Question for this entry: which of the 12 crystals of space group P-43m that contain phosphorus reaches an effective hole mass of 0.106 mₑ (within 0.010 mₑ)? Each candidate gets its own PBEsol calculation in VASP. I collected the band gap of the candidates from earlier calculations:

| candidate | band gap (eV) |
|---|---|
| Li4Mg4As3P | 1.215 |
| In4AsP3 | 0.307 |
| Al3GaP4 | 1.489 |
| Ga3BP4 | 1.121 |
| Al4AsP3 | 1.149 |
| Ga3InP4 | 1.169 |
| Sn3P4 | 0.609 |
| Li4Mg4AsP3 | 1.216 |
| GaIn3P4 | 0.768 |
| Li4Zn4Sb3P | 0.411 |
| B4PN3 | 1.516 |
| B4As3P | 1.061 |

Among crystals of space group P-43m that contain phosphorus, a larger band gap has mostly gone with a larger effective hole mass in earlier results, so I let that guide the choice.

The first candidate is Ga3BP4, and its effective hole mass comes out as 0.325 mₑ. That is too high, so next is a crystal with a smaller band gap: Li4Zn4Sb3P, at 0.411 eV. It gives 0.111 mₑ. This is within tolerance, so the search ends here after two runs.